Searching crystals of three elements for a chosen band gap

The search is for one of 10 crystals of three elements with a band gap of 3.928 eV, give or take 0.200 eV. Each candidate is calculated in turn with PW91 in Quantum ESPRESSO. For the geometry, an earlier relaxation with PBEsol was used.

Each candidate's mean atomic mass is known in advance, as the table shows:

| candidate | mean atomic mass (u) |
|---|---|
| YTaW4 (F-43m) | 168 |
| AlInO3 (R3c) | 38 |
| Al3SbAs2 (P3m1) | 59 |
| InTlS2 (R-3m) | 96 |
| HfCo2Si2 (I4/mmm) | 71 |
| HgSiBi2 (P3m1) | 162 |
| RbAuS (Cmcm) | 105 |
| Si2GeO6 (C222) | 25 |
| MgZnSe2 (P3m1) | 62 |
| La2SO2 (P-3m1) | 68 |

Past results for crystals of three elements point the way, since a higher mean atomic mass in these crystals has mostly come with a smaller band gap.

The first candidate is HfCo2Si2, with a band gap of 0.000 eV. The result is below the target, so we turn to a crystal with a lower mean atomic mass, namely Si2GeO6 (25 u), which gives 4.675 eV. Drawing a straight line through the last two points suggests a mean atomic mass of roughly 32 u. The nearest remaining candidate is AlInO3 (38 u), which gives 2.486 eV. So the search closes without a find. To reach the target of 3.928 eV, the guiding rule and the numbers gathered so far call for a mean atomic mass between 25 u and 38 u. None of the candidates left to try sits there, and the nearest value we saw was 4.675 eV, for Si2GeO6.